Among 12 crystals of space group Pm, which one reaches a volume per atom of 12.1 Å³, within 0.6 Å³? Candidates are calculated one by one with r2SCAN in VASP. Below is the mean atomic mass of each candidate, which is known in advance.

```
candidate     mean atomic mass (u)
Al5NiCuRu3                      56
Ga4As2BrCl                      68
MgZn3Cd4O8                      50
Al2Ga3InN6                      38
Cu2AgPd3Sn2                     99
Si4GeC3                         28
KNaH2SeS                        29
ZnCd3Te4                       114
AlGa2SbAs2                      73
TiNb2WO8                        45
Ta3WSi2Ge2                     116
ZrHfTi2Mo2N6                    53
```

To pick the next candidate, it helps that earlier results for crystals of space group Pm show the volume per atom mostly rising with the mean atomic mass: a higher mean atomic mass tends to mean a larger volume per atom.

First up is KNaH2SeS, which gives 22.4 Å³. Since the result is above the target, I picked Si4GeC3, with a lower mean atomic mass of 28 u, and got 12.4 Å³. It falls within the tolerance, so the crystal has been found.